## Target band gap among crystals of space group I4_1/amd

The search covers 11 crystals of space group I4_1/amd and looks for a band gap of 4.031 eV within 0.200 eV. Each candidate is calculated in turn with r2SCAN in VASP. The table lists the mean nearest-neighbour distance for each candidate, taken from earlier calculations.

\begin{tabular}{lr}
\hline
candidate & mean nearest-neighbour distance (Å) \\
\hline
SiGe2 & 2.41 \\
YGaN2 & 2.05 \\
Ta2CN & 2.17 \\
ThPb & 3.31 \\
YPO4 & 1.67 \\
HfCdN2 & 2.21 \\
HfSnO4 & 1.96 \\
TiSe2 & 2.52 \\
ZrSiO4 & 1.71 \\
HfTiO4 & 1.85 \\
LiBiTe2 & 3.10 \\
\hline
\end{tabular}

Earlier results for crystals of space group I4_1/amd indicate that those with a larger mean nearest-neighbour distance mostly have a smaller band gap, and the search uses this. Ta2CN comes first and gives 0.000 eV. This is too low, so the next candidate has a smaller mean nearest-neighbour distance: YPO4, with 1.67 Å. It gives 6.605 eV. The linear estimate from the last two results is a mean nearest-neighbour distance of about 1.86 Å. The closest candidate left is HfTiO4, at 1.85 Å, which gives 4.047 eV. With this crystal the target 4.031 eV is met, and the search ends after three runs.